Finding the strain along [0001] under uniaxial stress that gives SiSnC2 (P3m1) a chosen minimum direct gap

At what strain along [0001] under uniaxial stress is the minimum direct gap of SiSnC2 (P3m1) equal to 1.812 eV, within 0.020 eV? PBEsol calculations in GPAW give the answer. The search is limited to -3, -2, -1 and 0 %, as runs at other settings are not possible.

First run: 0 %, result 1.680 eV. Starting at the extreme setting left a value that is too low. Every remaining setting lies on one side. The next run uses −1 % and gives 1.819 eV. This is within the tolerance of the target, so the search ends. By interpolation, 1.812 eV itself corresponds to about −0.95 %.